The aim was to find which of 14 crystals that contain sulfur had a band gap of 4.9 eV, within 0.1 eV. The band gap was calculated for one candidate at a time with DD-PBE0 in the unnamed plane-wave code. The crystal structures had been relaxed with r2SCAN before these calculations.

For all candidates, the mean atomic mass was known beforehand:

| candidate | mean atomic mass (u) |
|---|---|
| MgZn3Se2S2 (C2) | 55.31 |
| MgS (NiAs type) | 28.18 |
| LiAlS2 (I-42d) | 24.51 |
| AlGaS5 (I-4) | 36.71 |
| Mg2SeS (I-42d) | 39.91 |
| AlAgS2 (I-42d) | 49.74 |
| NaAlS2 (I-42d) | 28.52 |
| Al2Se2S (Imm2) | 48.79 |
| MgZnSeS (Cc) | 50.18 |
| Mg6SeS5 (P-62m) | 32.09 |
| In2Se2S (Imm2) | 83.93 |
| Mg3SeS2 (Cmcm) | 36.00 |
| Zn2SeS (I-42d) | 60.45 |
| Ga2Se2S (Imm2) | 65.89 |

Earlier results for crystals that contain sulfur showed that those with a higher mean atomic mass mostly had a smaller band gap. This trend guided the choice of candidates. First, AlGaS5 was calculated. Its band gap came out as 2.8 eV. Too low. A lower mean atomic mass was sought, and MgS, at 28.18 u, gave 4.9 eV. With this result inside the tolerance, the crystal was identified and no further candidates were examined. The search used two runs.